**Selecting from crystals that contain antimony by minimum direct gap**

We seek, among 13 crystals that contain antimony, one with a minimum direct gap of 0.41 eV (tolerance 0.06 eV). Candidates are calculated one by one with LDA in GPAW 26.7.0. Structural relaxation had been carried out beforehand with PBE+D3(BJ).

The table gives the known mean atomic mass of each candidate.

| candidate | structure | mean atomic mass (u) |
|---|---|---|
| SbAsTe2S | R3m | 97 |
| SbSBr | Pnma | 78 |
| Bi2Sb2TeSe4S | Pm | 114 |
| KNbSb2O6 | P4mm | 47 |
| SbSI | Pnma | 94 |
| Bi5SbTe5Se4 | Cm | 141 |
| CuSbCl4 | C2/m | 55 |
| CuSbS2 | Pnma | 62 |
| Sb4Te3Se3 | Pmn2_1 | 111 |
| BiSb3Te4Se2 | Pm | 124 |
| Sb2S3 | Pnma | 68 |
| Sb4S4I3Br | Pm | 90 |
| SbAsTeSe2 | R3m | 96 |

In earlier results for crystals that contain antimony, the mean atomic mass and minimum direct gap mostly move in opposite directions, a higher mean atomic mass going with a smaller minimum direct gap. This shapes the choice.

1. The first candidate is BiSb3Te4Se2. Its minimum direct gap comes out at 0.16 eV.
2. The value is too low. Moving to a lower mean atomic mass, Sb4Te3Se3 (111 u) gives 0.43 eV.

This is the crystal we were looking for, so the search ends here.